At which biaxial strain in the (100) plane does the in-plane stress of Si4Ge2SnC3 (Imm2) reach -1.5 GPa, within 0.1 GPa? GFN1-xTB calculations in tblite 0.8.0 answer this. Calculations are available only at -1, -0.5, +0.5 and +1 %.

At +1 %, the starting point, the result is 1.3 GPa. The last result is too high. As more stretching needs more tensile stress, the next candidate is +0.5 %, whose run gives 0.7 GPa. Drawing a straight line through the last two runs puts the target near -1.33 %. The closest available setting is -1 %, which gives -1.5 GPa. This meets the target: at -1 % the result is -1.5 GPa, after three runs.